### Finding the biaxial strain in the (110) plane that gives CrCo2Ge (Heusler) the mean nearest-neighbour distance we want

Which biaxial strain in the (110) plane gives CrCo2Ge (Heusler) a mean nearest-neighbour distance of 2.4864 Å, to within 0.0060 Å? We find out by calculating with PET-OMat-S in UPET 0.3.1. The runs are limited to -4.5, -3, -1.5 and 0 %, and nothing in between.

We start at -3 % and get 2.4115 Å.

Right now we are too low. Here the physics helps: stretching a crystal usually moves its atoms apart. That points us to -1.5 %, which gives 2.4496 Å.

Fitting a straight line to the last two results, we land at roughly -0.1 %. The closest setting is 0 %, and there we get 2.4880 Å.

The run at 0 % gives 2.4880 Å, and that meets the target.